**A hunt through point defects in crystals that contain selenium for a target maximum gap near the Fermi level**

We are looking for a crystal with a maximum gap near the Fermi level of 0.43 eV, within 0.03 eV, among 10 point defects in crystals that contain selenium. The maximum gap near the Fermi level of each candidate is calculated with PBEsol in CP2K, one by one. From previous calculations, the candidates have these values of distance to the site's neighbours:

```
candidate	crystal structure	defect	mean distance to neighbours (Å)
Ga2BiSe4	P4/nnc	Al-doped, cell of 28 atoms	2.433
Zn2CdSe3	P3m1	In-doped, cell of 24 atoms	2.670
SrCuSeF	P4/nmm	25% Na	2.318
Pb2SeS	R-3m	25% P	2.953
Sn2Pb4Te5Se	P3m1	Ge-doped, cell of 36 atoms	3.120
CdAg2SnSe2S2	Fmm2	Br-doped, cell of 32 atoms	2.878
Ge4Se3S	–	I-doped, sheet, cell of 32 atoms	3.060
Bi2SeO2	I4/mmm	Ta-doped, cell of 25 atoms	1.932
Sc2Te2Se	–	12.5% Ge, sheet	2.588
Zn2TeSe	P-4m2	12.5% Sb	2.576
```

Among point defects in crystals that contain selenium, a larger distance to the site's neighbours has mostly gone together with a smaller maximum gap near the Fermi level in earlier results. That helps decide which candidate to try.

Our first calculation, for SrCuSeF with 25% Na, gives 1.14 eV.

That is too high, so the next pick has a larger distance to the site's neighbours: Br-doped CdAg2SnSe2S2, at 2.878 Å. It gives 0.44 eV.

That settles it: this crystal is the one we were after.